Adjusting pressure to reach a chosen density in NbWMo (P3m1)

Task: find the pressure at which the density of NbWMo (P3m1) reached 12.58 g/cm³, within 0.01 g/cm³. Calculations were run with PW91 in GPAW. Settings available for the runs: 0, 2, 4 and 6 GPa. Nothing in between could be run.

Started at 0 GPa. Result: 12.48 g/cm³. Result too low. Because pressure raises the density, the search moved to 4 GPa, which returned 12.68 g/cm³. Fitting a straight line to the last two runs gave about 2.0 GPa. The closest setting on hand, 2 GPa, was run next and gave 12.58 g/cm³. The search ended here, since the result was inside the tolerance. Total: three runs.

All runs described above are listed below in the order they were made.

| pressure (GPa) | density (g/cm³) |
|---|---|
| 0 | 12.48 |
| 4 | 12.68 |
| 2 | 12.58 |